Screening films that contain aluminium for a target ionisation energy

The task is to find, among 11 films that contain aluminium, one with an ionisation energy of 6.412 eV, within 0.100 eV. Candidates are calculated one after another with MS2 in VASP 6.6.1. The atomic positions and cell shapes had already been relaxed with PBE, not with the method used for these calculations. For each candidate, the band gap is available from earlier calculations:

| candidate | crystal structure | film | band gap (eV) |
|---|---|---|---|
| Al2GaSbAs2(010) | – | 12 Å, Sb at the surface | 0.800 |
| Al5As4P(11-20) | R3m | 6.0 Å | 0.568 |
| AlN(10-10) | wurtzite | 10.9 Å | 2.840 |
| Al2O3(100) | C2/m | 17.4 Å | 4.628 |
| Al2GaAs2P(010) | – | 12 Å, P at the surface | 1.328 |
| AlBiO3(11-20) | R3c | 10.8 Å | 2.417 |
| Al2B5N7(110) | – | 9 Å, Al at the surface | 0.428 |
| AlGa2As3(11-20) | P3m1 | 8.1 Å | 1.295 |
| Sc2AlN3(10-10) | P-3m1 | 13.4 Å | 1.018 |
| Al2GaAs3(010) | – | 12 Å, As at the surface | 1.316 |
| AlSb(110) | zinc blende | 8.8 Å | 1.045 |

We can use a trend from earlier results for films that contain aluminium: those with a larger band gap mostly show a higher ionisation energy.

We start with AlSb(110), which gives 5.158 eV. The result lies below the target, so we pick AlN(10-10), whose band gap of 2.840 eV is larger. Its result is 5.712 eV. This is too low, so we move to a crystal with a larger band gap: Al2O3(100), with 4.628 eV. It gives 7.001 eV. After three runs, we stop the search without having found the crystal we were looking for. The rule we followed, together with the values obtained so far, places the wanted band gap between 2.840 eV and 4.628 eV. No candidate left on the list lies in that interval. The nearest value we obtained was 7.001 eV, for Al2O3(100).